## Finding the biaxial strain in the (100) plane that gives VWMo2S8 (Pmm2) the wanted volume per atom

This search concerns VWMo2S8 (Pmm2). We want the biaxial strain in the (100) plane at which its volume per atom is 16.36 Å³, within 0.03 Å³. All runs use GFN1-xTB in tblite 0.8.0. Only the settings -2.25, -1.5, -0.75 and 0 % can be used for the runs.

We start at 0 %. The result is 16.79 Å³.

The value so far is too high. Since stretching a crystal usually gives it more volume, we move to −0.75 %. It gives 16.57 Å³.

We draw a straight line through the last two results. It meets the target at about −1.47 %. We run at −1.5 %, the closest setting we have, and get 16.36 Å³.

This lies within the tolerance. The search took three runs.

For reference, the table below lists the runs in the order in which they were carried out.

| strain (%) | volume per atom (Å³) |
|---|---|
| 0 | 16.79 |
| −0.75 | 16.57 |
| −1.5 | 16.36 |